### Tuning the mean nearest-neighbour distance of VGaC2 (Cm) by biaxial strain in the (001) plane

This protocol describes a search for the biaxial strain in the (001) plane at which the mean nearest-neighbour distance of VGaC2 (Cm) equals 1.9205 Å within 0.0009 Å. All runs use PET-OMAD-S in UPET. In this protocol, the allowed settings are fixed to 0, +1.5, +3 and +4.5 %. Intermediate settings cannot be run.

At 0 %, the first calculation gives 1.9018 Å. Known from physics: stretching a crystal usually moves its atoms apart. With the current value too low, the search moves to +3 % and obtains 1.9136 Å. A straight line through the last two runs reaches the target at about +4.8 %. The nearest available setting is +4.5 %, which gives 1.9199 Å. The result is within the tolerance, which completes the search. In total we made three runs.